For WS2 (single layer), the electron affinity is to reach 3.60 eV, within 0.02 eV. The biaxial strain in its plane needed for this is found with revPBE calculations in Quantum ESPRESSO 7.5. Runs are available only at -2, -1, 0, +1 and +2 %.

At 0 %, the first run gives 3.86 eV.

This is above the target. A second run, at +2 %, is needed to find the direction. It gives 4.20 eV.

This step went in the wrong direction. A run on the other side, at -1 %, gives 3.67 eV.

The last step went the right way, but not far enough. The next run is at -2 %, further on. It gives 3.61 eV.

This is within the tolerance. The search ends here.